For Zr2HfGeO8 (Amm2), the pressure is varied until the band gap is within 0.01 eV of 2.66 eV. The runs use LDA in VASP. All structures had previously been relaxed with r2SCAN. Results can be obtained for 0, 1.5, 3, 4.5 and 6 GPa, and for no setting in between or beyond.

At 0 GPa, the first calculation gives 2.54 eV. Starting from an extreme setting gave a value that is too low. That leaves settings on one side only, and the next run, with 1.5 GPa, gives 2.57 eV. Fitting a straight line to the last two results puts the target near 6.0 GPa. The run is made at 6 GPa, the nearest available setting, giving 2.65 eV. This is within the tolerance, and the search ends here.